The question is which of 16 crystals that contain sulfur has a band gap within 0.10 eV of 1.44 eV. HSE06 calculations in the unnamed code are done for one candidate at a time. All structures used here had previously been relaxed with PBEsol.

For all candidates the mean atomic mass is known in advance. The values are:

```
candidate,structure,mean atomic mass (u)
Y2Au2SO3,Pm,81.48
Zn5Hg2Te6S,R3m,108.98
Na4Sb4Se7S,R3m,72.74
Cs2PbS3,Cmcm,94.87
Sn4S5,I4/m,70.57
Mg4TeSe2S,P2/m,51.85
WS3,P4/ncc,70.00
Ge2Se3S,P1,69.04
TlBiS2,P6_3/mmc,119.37
In2Ni3S2,R-3m,67.12
HgSnPb2S4,P2/m,107.74
ZnS,R3m,48.72
Sn2Pb6Te2Se5S,Pm,135.17
Hg3SeS2,Cc,124.14
Be2CdHgS4,P3m1,57.41
NaCrS2,R-3m,34.78
```

For crystals that contain sulfur, earlier results indicate that the band gap is mostly smaller when the mean atomic mass is higher. This rule guided the next choice.

For the first candidate, HgSnPb2S4, the result is 0.00 eV. The value is under the target. Next is WS3, whose mean atomic mass is lower, at 70.00 u. The result is 1.45 eV. This is the crystal being searched for, and the search ends after two runs.